There are 9 crystals that contain chlorine to choose from. We look for one with a density of states near the Fermi level of 1.52 states/eV per atom, within 0.04 states/eV per atom. The density of states near the Fermi level is calculated with r2SCAN+D3(BJ) in GPAW 26.7.0, one candidate at a time.

The volume per atom of each candidate was calculated earlier. The next table gives these values.

```json
[
  {"candidate": "Cd2BiCl", "structure": "R3m", "volume per atom (Å³)": 33.6},
  {"candidate": "Zn2PCl", "structure": "P-6m2", "volume per atom (Å³)": 19.8},
  {"candidate": "AuCl", "structure": "I4/mmm", "volume per atom (Å³)": 21.3},
  {"candidate": "CuCl2", "structure": "CdI2 type", "volume per atom (Å³)": 19.7},
  {"candidate": "NbAlAs2Cl2", "structure": "P2/m", "volume per atom (Å³)": 20.7},
  {"candidate": "TaBiP2Cl2", "structure": "P-6m2", "volume per atom (Å³)": 21.0},
  {"candidate": "ScTaP2Cl2", "structure": "P-6m2", "volume per atom (Å³)": 19.2},
  {"candidate": "CuCl2", "structure": "fluorite", "volume per atom (Å³)": 18.9},
  {"candidate": "HgCl", "structure": "CsCl type", "volume per atom (Å³)": 22.9}
]
```

Among crystals that contain chlorine, a larger volume per atom mostly goes with a lower density of states near the Fermi level. This is known from earlier results. It guides the choice of candidates. First comes HgCl. The calculated density of states near the Fermi level is 0.92 states/eV per atom. The last result is too low. We therefore try CuCl2 (fluorite), whose volume per atom of 18.9 Å³ is smaller. This gives 1.50 states/eV per atom. The result is close enough to the target. This crystal is the answer.